Of 16 tungsten-doped crystals that contain nitrogen, we looked for one with a substitution energy of 2.21 eV to within 0.10 eV, calculating the substitution energy with PET-OMat-S in UPET for one candidate at a time. The distance to the site's neighbours of each candidate was known from earlier calculations:

| candidate | crystal structure | defect | mean distance to neighbours (Å) |
|---|---|---|---|
| Ti3MoCN3 | Amm2 | W-doped, cell of 32 atoms | 2.1572 |
| Hf2Ti2NbN5 | R3m | W-doped, cell of 40 atoms | 2.2096 |
| Ta2NbN3 | P3 | W-doped, cell of 36 atoms | 2.0313 |
| VMoN2 | P-3m1 | W-doped, cell of 32 atoms | 2.1049 |
| Zr3HfCN3 | Pmmm | W-doped, cell of 32 atoms | 2.2993 |
| NbMoN2 | Pmm2 | W-doped, cell of 32 atoms | 2.1919 |
| TaNbN | P3m1 | W-doped, cell of 27 atoms | 2.1588 |
| Hf4CN | Cmmm | W-doped, cell of 24 atoms | 2.1614 |
| NbCrN | P4/nmm | W-doped, cell of 24 atoms | 2.1626 |
| Hf2Ta3NbN6 | P-6m2 | W-doped, cell of 48 atoms | 2.1845 |
| TaNbCN | R3m | W-doped, cell of 28 atoms | 2.2418 |
| MoN | P6_3/mmc | W-doped, −0.8% biaxial strain in the (0001) plane, cell of 32 atoms | 2.1311 |
| InN | wurtzite | W-doped, cell of 36 atoms | 1.9243 |
| TiNb2MoN4 | P-3m1 | W-doped, cell of 32 atoms | 2.1485 |
| TiCrN2 | R-3m | W-doped, cell of 28 atoms | 2.1503 |
| Zr2TaC2N | I4/mmm | W-doped, cell of 30 atoms | 2.2454 |

The choice was guided by earlier results for tungsten-doped crystals that contain nitrogen: a larger distance to the site's neighbours mostly went with a higher substitution energy. The search began with W-doped NbMoN2, at 1.82 eV. The result was below the target, so W-doped Hf2Ti2NbN5 came next, at a larger distance to the site's neighbours of 2.2096 Å. It gave 2.02 eV. To bring the value up, we picked W-doped TaNbCN, with a larger distance to the site's neighbours of 2.2418 Å, and obtained 1.78 eV. The step to W-doped TaNbCN led away from the target, against expectation, so the distance to the site's neighbours did not tell the whole story. The search continued. Since the result was too low, we chose W-doped Zr3HfCN3, with a larger distance to the site's neighbours of 2.2993 Å. It gave 3.93 eV. The linear estimate pointed to a distance to the site's neighbours of about 2.2533 Å. Among the remaining candidates, W-doped Zr2TaC2N was nearest with 2.2454 Å, and it gave 2.19 eV. This crystal was the one sought, which ended the search.